Our target is an effective hole mass of 0.72 mₑ, with a tolerance of 0.07 mₑ. The candidates are 14 crystals that contain zinc. We compute their effective hole masses one by one with r2SCAN in GPAW.

Before starting, we collect the band gap of each candidate. These results come from earlier calculations and appear in the table below.

| candidate | structure | band gap (eV) |
|---|---|---|
| ZnCd4Se2S3 | Imm2 | 1.197 |
| ZnGeO3 | R3c | 2.353 |
| Zn2SiGeSb4 | Pc | 0.323 |
| Zn5SnTe6 | P3m1 | 0.508 |
| ZnCd2Se3 | I-4m2 | 1.181 |
| MgZn3S4 | Pm | 2.957 |
| Zn3CdTeSe2S | Cm | 1.328 |
| Ca2ZnO3 | P-6m2 | 1.911 |
| ZnCu2SnSeS3 | C2 | 0.393 |
| ZnPbS2 | R3m | 1.190 |
| MgZn2Se3 | Imm2 | 2.307 |
| Zn4Si3GeN8 | P-4 | 3.421 |
| ZnInAsSe | R3m | 0.626 |
| Zn4TeSe3 | P-43m | 1.617 |

For crystals that contain zinc, earlier results link the band gap to the effective hole mass. A larger band gap mostly comes with a larger effective hole mass. The search follows this trend.

We start with ZnCu2SnSeS3. The calculation gives 0.24 mₑ. That value is too low. A larger band gap should help, so we try ZnPbS2 (1.190 eV). The result is 0.68 mₑ. That is close enough to 0.72 mₑ. This crystal is our answer.